## Picking a crystal with a given electronic permittivity from crystals of space group Amm2

We are looking for a crystal among 12 crystals of space group Amm2 with an electronic permittivity of 6.061, give or take 0.100. Each candidate is calculated in turn with PBE in VASP.

Here is the band gap of each candidate, taken from earlier calculations.

| candidate | band gap (eV) |
|---|---|
| SnPbO3 | 0.85 |
| Sr2HfTiO6 | 2.75 |
| ZnBe3O4 | 3.54 |
| KLaTi2O6 | 2.10 |
| BaMgTi2O6 | 2.82 |
| Sr2ZrHfO6 | 3.56 |
| BaTiO3 | 2.34 |
| KTaO3 | 2.16 |
| Mg3ZnO4 | 2.47 |
| BaTi2PbO6 | 2.48 |
| SnPN3 | 1.34 |
| Al3InP4 | 1.43 |

To choose among the candidates, we lean on earlier results for crystals of space group Amm2. In those, a larger band gap mostly came with a lower electronic permittivity.

Starting with ZnBe3O4, we get 3.331. To bring the value up, we choose a crystal with a smaller band gap, namely KLaTi2O6 (2.10 eV). The result is 6.098. This crystal meets the target of 6.061 within the tolerance, and the search ends.